We look among 10 films that contain silver for one with a density of states near the Fermi level of 0.80 states/eV per atom, within 0.02 states/eV per atom. The density of states near the Fermi level is calculated with PBE in the unnamed plane-wave code, one candidate after another.

The following table gives the mean nearest-neighbour distance for each candidate. All values come from earlier calculations.

| candidate | crystal structure | film | mean nearest-neighbour distance (Å) |
|---|---|---|---|
| SrZrGa2Ag2(100) | Imm2 | 8.6 Å | 2.7391 |
| CsYAg8(010) | C2/m | 4.7 Å | 2.9106 |
| Cd2Ag15Pd3(100) | – | 10 Å, Cd at the surface | 2.8652 |
| InAg3(111) | Cu3Au type | 12.2 Å | 2.9733 |
| In3Ag5(11-20) | P-3m1 | 7.8 Å | 2.8902 |
| Ag3Pd(100) | – | 10 Å, Pd at the surface | 2.8409 |
| CuAgSn(001) | I4/mmm | 19.2 Å | 2.7449 |
| Co3Ag2Ru(11-20) | – | 8 Å, Ru at the surface | 2.5093 |
| AgAuPd(001) | – | 12 Å, Ag at the surface | 2.8202 |
| Ag5Se3Br2(110) | – | 10 Å, Br at the surface | 2.5608 |

For films that contain silver, earlier results indicate that the density of states near the Fermi level is mostly lower where the mean nearest-neighbour distance is larger. The choice of candidates follows this trend.

Our first calculation is for Co3Ag2Ru(11-20), and the result is 1.23 states/eV per atom. This is too high, so the next candidate should have a larger mean nearest-neighbour distance. We take SrZrGa2Ag2(100), with a mean nearest-neighbour distance of 2.7391 Å, and obtain 0.79 states/eV per atom. Since the result falls within the tolerance, the search ends with this crystal.